This exercise finds the biaxial strain in the (0001) plane giving V2PtSnSe8 (P3m1) a maximum atomic spin moment of 1.388 μB, within 0.007 μB. All runs are rev-vdW-DF2 calculations in VASP 6.6.1. The calculations can be set up for the following settings and no others: -2, -1, 0, +1 and +2 %.

At 0 %, the first calculation yields 1.321 μB. The result falls short of the target. A second run at +1 % is needed to see the trend, and it yields 1.356 μB. A straight line through the last two points hits the target at about +1.9 %. At +2 %, the closest available, we obtain 1.392 μB. The result lies within the tolerance, and the target of 1.388 μB is met after three runs.